# Adjusting share of In replaced by Al to reach a set volume per atom for Sc3In2N5 (I4/mmm)

Search over the share of In replaced by Al for Sc3In2N5 (I4/mmm), target volume per atom 12.2 Å³, tolerance 0.1 Å³. Method PET-OMat-S, program UPET 0.3.1. Runs can be set up at 0, 25, 50, 75 and 100 %. Intermediate settings are not possible.

Run 1, at 75 %, gives 10.9 Å³. Too low. One run does not show which way to go, so a second run at 25 %: 11.8 Å³. From a linear estimate through the last two points, the target lies at about 3 %. The nearest setting available is 0 %, which gives 12.2 Å³. The target was 12.2 Å³, and this result is within tolerance. Done.

Runs, in chronological order:

```json
[
  {"share replaced (%)": 75, "volume per atom (Å³)": 10.9},
  {"share replaced (%)": 25, "volume per atom (Å³)": 11.8},
  {"share replaced (%)": 0, "volume per atom (Å³)": 12.2}
]
```